GeO2 (rutile): vary pressure until the static permittivity is 13.2 (tolerance 0.1). Calculated with PBEsol using Quantum ESPRESSO. Runs are available only at 0, 3, 6, 9 and 12 GPa.

At 0 GPa: 14.1. Result of the first run is above the target. That run already sat at the limit of the range, so the search can only move one way. 3 GPa gives 13.6. A line through the last two results gives about 5.4 GPa. Nearest setting is 6 GPa, result 13.2. That meets the tolerance. No further runs needed.